### Target longitudinal speed of sound within crystals of four elements

The task is to find, among 9 crystals of four elements, one whose longitudinal speed of sound is 3.34 km/s within 0.10 km/s. Calculations use PET-OMat-S in UPET 0.3.1, one crystal at a time.

Earlier calculations give the following volume per atom for the candidates.

| candidate | structure | volume per atom (Å³) |
|---|---|---|
| Ba2Mg3Hf2Co2 | P2/m | 25.098 |
| NbAg2BiO6 | R-3 | 13.393 |
| CuAg3Au2Sn2 | Amm2 | 18.740 |
| AlGa5As4P2 | P1 | 22.742 |
| Ba2MnMoO6 | Fm-3m | 14.237 |
| ScAl3In2N6 | Cm | 12.957 |
| MgCd2Te2Se | P3m1 | 33.402 |
| ZrHfTi2Si8 | Amm2 | 15.508 |
| Ba2ZrTiO6 | P4mm | 14.226 |

Among crystals of four elements, a larger volume per atom has mostly gone with a lower longitudinal speed of sound in earlier results, and the choice follows this.

The search starts with ScAl3In2N6, which gives 7.29 km/s.

That is too high, so a crystal with a larger volume per atom is next: MgCd2Te2Se, at 33.402 Å³. It gives 3.37 km/s.

With this result the search is complete: this crystal meets 3.34 km/s.